Using WC in FLEUR, we calculate the minimum direct gap of candidates from a set of 13 crystals that contain nitrogen, one at a time, until one lies within 0.100 eV of 1.083 eV. The geometries come from an earlier relaxation with r2SCAN. The table below lists the mean atomic mass of each candidate, which is already known.

| candidate | mean atomic mass (u) |
|---|---|
| SiGe5N8 (R-3m) | 35.9 |
| MgZrN2 (R-3m) | 35.9 |
| GaAl3N4 (P3m1) | 25.8 |
| Si3N4 (P6_3/m) | 20.0 |
| AlIn5N6 (P31m) | 57.1 |
| Sc4AlN5 (I4/m) | 27.7 |
| YSc3Al2N6 (Pmm2) | 30.1 |
| Sc2AlN3 (Immm) | 26.5 |
| YAl4N5 (I4/m) | 26.7 |
| AlIn2N3 (Immm) | 49.8 |
| ScGaN2 (R-3m) | 35.7 |
| ScAl3N4 (P3m1) | 22.7 |
| ScInN2 (R3m) | 46.9 |

For crystals that contain nitrogen, earlier results suggest that the mean atomic mass and the minimum direct gap move in opposite directions: a higher mean atomic mass mostly means a smaller minimum direct gap. The choice of candidate follows this rule.

1. Our first candidate, ScInN2, gives a minimum direct gap of 1.265 eV.
2. To bring the result down, we choose AlIn2N3, whose mean atomic mass of 49.8 u is higher. Its result is 1.098 eV.

This crystal meets the target of 1.083 eV within the tolerance, so we stop after two runs.